# Finding a prescribed minimum direct gap within crystals that contain tin

The task is to find, among 10 crystals that contain tin, a crystal whose minimum direct gap is 1.80 eV, with a tolerance of 0.07 eV. Each candidate is calculated in turn using PW91 in VASP. All structures had first been relaxed with PBE, and the calculations were then done on them.

For each candidate we already know the mean atomic mass, as listed below.

```
candidate           mean atomic mass (u)
ScSnSe2I (I-4m2)                      90
SnSiO4 (Cmmm)                         35
HfSn3S8 (R-3m)                        66
K2SnBr6 (P2_1/c)                      75
Ca2TiSnO6 (P4/mmm)                    34
CaSn2PbO6 (P4/mmm)                    58
SrSnO2 (R3m)                          60
ZnSnO3 (R3c)                          46
Ge3Sn3N8 (Cc)                         49
SnC (P6_3mc)                          65
```

The choice is guided by earlier results for crystals that contain tin, in which those with a higher mean atomic mass mostly have a smaller minimum direct gap.

We start with SnC. Its minimum direct gap is 0.68 eV.

The result is below the target. We therefore move to a lower mean atomic mass and take SnSiO4 (35 u), which gives 1.85 eV.

That matches the target, 1.80 eV, and the search ends here.